Goal: find, among 12 crystals that contain selenium, a crystal with a maximum zone-centre phonon frequency without LO shift of 337.0 cm⁻¹, within 9.0 cm⁻¹. We run rev-vdW-DF2 in VASP 6.6.1 on one candidate at a time. From earlier calculations we already know the mean nearest-neighbour distance for every candidate. The table lists them.

| candidate | structure | mean nearest-neighbour distance (Å) |
|---|---|---|
| WSeS | P6_3mc | 2.462 |
| In2TeSe | P-6m2 | 2.766 |
| B2Se3 | R-3c | 1.970 |
| CsLiSe | P4/nmm | 2.980 |
| PdSeS | P2_1/c | 2.301 |
| Ga2SeS | P-6m2 | 2.415 |
| Al2TeSe | P-6m2 | 2.565 |
| HgSe | P3_221 | 2.572 |
| PdPtSe2S2 | Pc | 2.308 |
| SnSe | Pnma | 2.777 |
| Ga2TeSe | P-6m2 | 2.523 |
| Pb4TeSeS2 | Pmm2 | 2.830 |

In crystals that contain selenium, the trend from earlier results is that the maximum zone-centre phonon frequency without LO shift is mostly lower where the mean nearest-neighbour distance is larger. We'll let that guide the choice. The first candidate is B2Se3, which gives 740.7 cm⁻¹. Too high. Next is In2TeSe, whose mean nearest-neighbour distance is larger at 2.766 Å, and it gives 204.1 cm⁻¹. From a straight line through the last two results, the target sits at about 2.569 Å in mean nearest-neighbour distance. Nearest of the remaining candidates is HgSe (2.572 Å), which gives 204.1 cm⁻¹. Too low. Next is PdPtSe2S2, whose mean nearest-neighbour distance is smaller at 2.308 Å, and it gives 358.3 cm⁻¹. The value being too high, the search turns to Ga2SeS, which has a larger mean nearest-neighbour distance (2.415 Å). Its calculated value is 336.2 cm⁻¹. That matches the target of 337.0 cm⁻¹ within the tolerance, so this crystal is the one we wanted.